Question: at which number of layers does the electron affinity of CdCl2 (R-3m) reach 4.502 eV, within 0.030 eV? We answer this with PBEsol+D3 calculations in GPAW. The crystal structures were relaxed beforehand with PBE+D3(BJ). Only the settings 1, 2, 3 and 5 layers are available for runs.

At 5 layers, the first calculation gives 4.579 eV. The opening run used one end of the settings. Its value is above what we want. Only the settings on one side can help now. With 2 layers, the result is 4.363 eV. The results at 2 layers and 5 layers bracket the target. We try 3 layers, which lies in between. The result is 4.484 eV. At 3 layers, the result of 4.484 eV is close enough to 4.502 eV. We stop here after three runs.